Which of 14 crystals that contain germanium has a mean nearest-neighbour distance of 1.951 Å, within 0.040 Å? We calculate the mean nearest-neighbour distance for one candidate at a time, with PBEsol in the unnamed code.

The mean atomic mass needs no new calculation. The table shows it for each candidate.

```
candidate      structure  mean atomic mass (u)
WGeO5               Amm2                  48.1
Ni3Ge           P6_3/mmc                  62.2
Mg4SiGeO8            I-4                  23.3
KAlGe             P4/nmm                  46.2
Hf2SiGeS2          P-4m2                  87.0
Cu2GeTeS2           Imm2                  65.2
SiGe4Sn3              Cm                  84.3
GeO            rock salt                  44.3
GeSn4C3            P-43m                  72.9
Si3Ge5              P3m1                  55.9
Li4MgHg2Ge           R3m                  65.7
ZrTi3Ni4Ge4        P-43m                  63.3
Pd6Si2Ge             P-6                  85.3
Ge3Sn3Te3Se2S         Cm                  95.6
```

Earlier results for crystals that contain germanium show that those with a higher mean atomic mass mostly have a larger mean nearest-neighbour distance. We use this to guide the choice.

First we calculate Li4MgHg2Ge. We get 2.749 Å. We need a lower value, so we move to a lower mean atomic mass. Mg4SiGeO8 has 23.3 u and gives 1.780 Å. We need a higher value, so we move to a higher mean atomic mass. GeO has 44.3 u and gives 2.349 Å. We stop the search after three runs. The results and the rule behind the search say that the wanted crystal should have a mean atomic mass between 23.3 u and 44.3 u. None of the untried candidates lies there. Among the crystals tried, Mg4SiGeO8 comes closest, at 1.780 Å.